The aim is to find the share of Rb replaced by Cs that brings the formation energy of Rb2Se3 (Cmc2_1) to -0.788 eV/atom within 0.002 eV/atom. We calculate this with PBEsol in ABINIT. We compute this quantity only at 0, 25, 50, 75 and 100 %.

Starting at 75 %, we obtain a value of -0.819 eV/atom. A second run at 50 % gives -0.802 eV/atom. It is needed because the first value is too low and one run does not show which way to move. From a linear estimate, the target lies at about 29 %. The nearest setting we can use is 25 %, and it yields -0.801 eV/atom. Moving further, to 0 %, gives -0.789 eV/atom, as the previous step went the right way but stopped short of the target. With this value inside the tolerance around the target of -0.788 eV/atom, the search concludes.

The table below lists all runs described above in the order in which we performed them.

| share replaced (%) | formation energy (eV/atom) |
|---|---|
| 75 | -0.819 |
| 50 | -0.802 |
| 25 | -0.801 |
| 0 | -0.789 |